At which strain along [010] under uniaxial stress does the density of TiAlBi2O6 (Amm2) reach 7.84 g/cm³, within 0.01 g/cm³? We answered this with calculations using SevenNet-0 in SevenNet 0.13.0. The available runs are restricted to -2, -1, 0, +1 and +2 %, and intermediate settings were not computed.

A first calculation at 0 % yields 7.91 g/cm³. It is known that stretching a crystal usually lowers its density. As the value so far is too high, the search turned to +2 %, where the result was 7.84 g/cm³. That is close enough to the target, 7.84 g/cm³, and the search stops here after two runs.